**Determination of the strain along [111] under uniaxial stress that gives HfFeSe (half-Heusler) a prescribed density**

This entry determines the strain along [111] under uniaxial stress at which HfFeSe (half-Heusler) attains a density of 10.956 g/cm³, within a tolerance of 0.010 g/cm³. The calculations use PBEsol and were run in Quantum ESPRESSO 7.5. Only the settings -1.2, 0, +1.2 and +2.4 % are accessible to calculation.

The first run, at 0 %, gives 11.021 g/cm³.

The value obtained so far is too high. Since stretching a crystal usually lowers its density, the next run is made at +1.2 %, which gives 10.974 g/cm³.

Since the last result approached the target without reaching it, the setting is moved further on, to +2.4 %, yielding 10.923 g/cm³.

For the neighbouring settings +1.2 % and +2.4 %, the results lie on either side of the target of 10.956 g/cm³. Neither is close enough to it. A linear estimate puts the target at about +1.6 %, and the closest of the available settings is +1.2 %, which gives 10.974 g/cm³.

The following table gives all runs in the order in which they were made.

| strain (%) | density (g/cm³) |
|---|---|
| 0 | 11.021 |
| 1.2 | 10.974 |
| 2.4 | 10.923 |